The aim is the biaxial strain in the (0001) plane at which Al7Sb2As2P3 (R3m) has a density of 3.602 g/cm³, to within 0.010 g/cm³. Calculations use GFN1-xTB in tblite. The available settings are -4.5, -3, -1.5 and 0 %. No other setting can be run.

First, -3 %: the run gives 3.719 g/cm³. It is known that stretching a crystal usually lowers its density. Because the current value is too high, the next run used -1.5 % and obtained 3.643 g/cm³.

A straight line through the last two runs reaches the target at about -0.7 %. The nearest available setting, 0 %, gives 3.568 g/cm³. The search ends without a match. The target of 3.602 g/cm³ lies between the results for -1.5 % and 0 %, which are adjacent settings, yet both miss the tolerance. Of the two, 0 % comes closest with 3.568 g/cm³. Linear interpolation puts the target near -0.7 %.